This search looked for the thickness of a hydrogen-capped film with (001) faces that brought the electron affinity of Si (diamond) to 3.873 eV, with a tolerance of 0.020 eV, using PBEsol in Quantum ESPRESSO. Runs were possible only at the following settings: 5.4, 6.8, 8.2 and 9.5 Å.

A first calculation was made at 6.8 Å. The result was 3.687 eV. The result was too low. With only one point, the direction was unknown, so 9.5 Å was tried next, and it gave 3.878 eV. This value was accepted as within the tolerance, which ended the search.